# Matching a target surface energy within a set of films with (10-10) faces

The aim of this numerical experiment is to find, among 10 films with (10-10) faces, one whose surface energy is 2.0 J/m² within 0.1 J/m². The surface energy is calculated with SevenNet-l3i5 in SevenNet, one candidate at a time.

Earlier calculations provide the mean nearest-neighbour distance for every candidate, and these values are collected in the table below.

| candidate | crystal structure | film | mean nearest-neighbour distance (Å) |
|---|---|---|---|
| CoNi(10-10) | R-3m | 5.6 Å | 2.4024 |
| MgTe(10-10) | P6_3mc | 8.0 Å | 2.7372 |
| Ti4Al2CN(10-10) | P-3m1 | 13.0 Å | 2.2495 |
| Pt2Ge(10-10) | P-62m | 17.8 Å | 2.5186 |
| AuSn(10-10) | NiAs type | 7.5 Å | 2.8340 |
| WN(10-10) | wurtzite | 5.1 Å | 1.9458 |
| TiTaB2(10-10) | R-3m | 5.6 Å | 2.0817 |
| HgTe(10-10) | P3_121 | 14.9 Å | 2.7476 |
| MgO(10-10) | wurtzite | 17.2 Å | 1.9647 |
| HfTi2CN2(10-10) | P-3m1 | 10.7 Å | 2.0730 |

For films with (10-10) faces, earlier results indicate that a larger mean nearest-neighbour distance mostly comes with a lower surface energy, so the next candidate is picked accordingly.

1. The first candidate is HgTe(10-10), for which the surface energy comes out as 0.1 J/m².
2. To raise the value toward the target, a crystal with a smaller mean nearest-neighbour distance is chosen next: HfTi2CN2(10-10), at 2.0730 Å, which gives 2.5 J/m².
3. From the last two results on a straight line, the target lies at about 2.2135 Å in mean nearest-neighbour distance. The run on Ti4Al2CN(10-10) (2.2495 Å) gives 2.0 J/m².

Since the value falls inside the tolerance, the search ends here with this crystal as the one sought.